For 12 crystals that contain oxygen, the bulk modulus is computed candidate by candidate with PBE+D3 in CP2K until one reaches 71.40 GPa within 3.00 GPa.

Previously calculated mean nearest-neighbour distances for all candidates are as follows.

| candidate | structure | mean nearest-neighbour distance (Å) |
|---|---|---|
| BaO | rock salt | 2.78 |
| Bi4PIO4 | C2/m | 2.45 |
| Mg3CdO4 | Pm-3m | 2.22 |
| SrO | rock salt | 2.58 |
| MgCd3O4 | Pm-3m | 2.34 |
| ZnO | P4_2/mnm | 1.96 |
| MgCdO2 | P4/mmm | 2.29 |
| LuGa3O6 | Cm | 1.91 |
| CdO | rock salt | 2.39 |
| TeSO6 | R-3 | 1.72 |
| ZnO | wurtzite | 2.00 |
| CaO | rock salt | 2.40 |

Among crystals that contain oxygen, previous calculations indicate that those with a larger mean nearest-neighbour distance mostly have a lower bulk modulus, which is used to select the next candidate.

The first candidate, MgCdO2, gives a bulk modulus of 133.20 GPa. This is above the target, so the next candidate has a larger mean nearest-neighbour distance: BaO, with a mean nearest-neighbour distance of 2.78 Å. It gives 71.07 GPa. The target of 71.40 GPa is met by BaO, with 71.07 GPa, after two runs in total.